This entry searches 11 single layers for one with a minimum direct gap of 1.227 eV, within 0.050 eV. Candidates are calculated one by one with r2SCAN+D3(BJ) in the unnamed code. Earlier calculations give the mean nearest-neighbour distance of each candidate:

| candidate | mean nearest-neighbour distance (Å) |
|---|---|
| GeAsSe | 2.39 |
| Ga4In2SeS5 | 2.39 |
| AgNO2 | 1.46 |
| Hf3Se5S | 2.62 |
| GaTeCl | 2.33 |
| WMoSe3S | 2.47 |
| ZrHf2Te2S4 | 2.62 |
| As2Te2S | 2.75 |
| ZnGa2S4 | 2.27 |
| SbSe2 | 2.50 |
| GeSnS4 | 2.26 |

For single layers, earlier results indicate that the minimum direct gap is mostly smaller where the mean nearest-neighbour distance is larger. The search uses this to decide which candidate to try. SbSe2 is calculated first. It gives 1.869 eV. Above the target. A larger mean nearest-neighbour distance is needed, so Hf3Se5S comes next, with 2.62 Å. Its result is 1.204 eV. This crystal meets the target. Done.